Using the unnamed code with HSE06, several runs were made to find the biaxial strain in the (001) plane at which GaCuS2 (I-42d) has a minimum direct gap of 2.17 eV, allowing a difference of 0.01 eV. No settings other than -1.5, -0.75, 0, +0.75 and +1.5 % can be used in the calculations.

The value at 0 %, the first setting tried, is 2.15 eV.

So far the value is too low, and one run cannot tell which way to go. The second run, at -0.75 %, gives 2.17 eV.

The result is within the tolerance, so the search is complete after two runs.